The task is to find the share of Ga replaced by In at which AlGa3O6 (R3) has a band gap of 2.447 eV, within 0.070 eV. Calculations with PBE+D3(BJ), run in Quantum ESPRESSO 7.5, provide the answer. The atomic positions and cell shapes were taken from PBE relaxations done beforehand. The available runs cover 0, 33.3, 66.7 and 100 % and nothing in between.

A first run at 100 % returns 1.583 eV. The search began at one boundary of the settings, where the value proved too low. Moving to the only side left, it tries 33.3 % and finds 2.424 eV. The value meets the target of 2.447 eV within the tolerance. The search is complete after two runs.